Ga2O3 (C2/m): the biaxial strain in the (100) plane that gives a chosen mean nearest-neighbour distance

At which biaxial strain in the (100) plane does the mean nearest-neighbour distance of Ga2O3 (C2/m) reach 1.893 Å, within 0.001 Å? Calculations with PET-OMat-S in UPET answer this. Calculations can be done at -2.4, -1.2, 0, +1.2 and +2.4 % and at no other setting.

The first run, at +2.4 %, gives 1.896 Å. It is known that stretching a crystal usually moves its atoms apart. With the current value too high, the search continues at 0 %, which yields 1.889 Å.

A straight line through the last two runs reaches the target at about +1.4 %. The nearest setting available is +1.2 %, which gives 1.893 Å. This is within the tolerance, and the search ends.